At which strain along [100] under uniaxial stress does the mean nearest-neighbour distance of AlGaIn4P6 (Cm) come to 2.460 Å, within 0.001 Å? The question is addressed by calculations with PET-MAD-S 1.6, carried out in UPET. Calculations are available only at -3, -1.5, 0, +1.5 and +3 %, so the question can be answered only for these settings.

The first run, at 0 %, gives 2.468 Å. As the result is too high and stretching a crystal usually moves its atoms apart, the search moves to -1.5 %. That run gives 2.464 Å.

According to a linear estimate from the last two runs, the target lies at about -3.0 %. A run at the nearest available setting, -3 %, gives 2.460 Å. That value is acceptable, and the search is complete.